### Data on InSb (zinc blende): maximum zone-centre vibration frequency versus share of In replaced by Ga

The search described below seeks the share of In replaced by Ga at which InSb (zinc blende) has a maximum zone-centre vibration frequency of 182 cm⁻¹, within 2 cm⁻¹, with every run done with PBE in VASP. Runs are available at 0, 25, 50, 75 and 100 % and at no other settings, which means the setting in question can only be one of these.

The first run, at 50 %, gives 193 cm⁻¹. This is too high, and since one run alone does not show which way to go, a second run is made at 0 %, giving 163 cm⁻¹.

From a straight line through the last two runs, the target should be reached at about 32 %. The next run is therefore made at 25 %, the nearest setting available, and gives 182 cm⁻¹. Since the value is within the tolerance, the search ends at this run, having used three runs in total.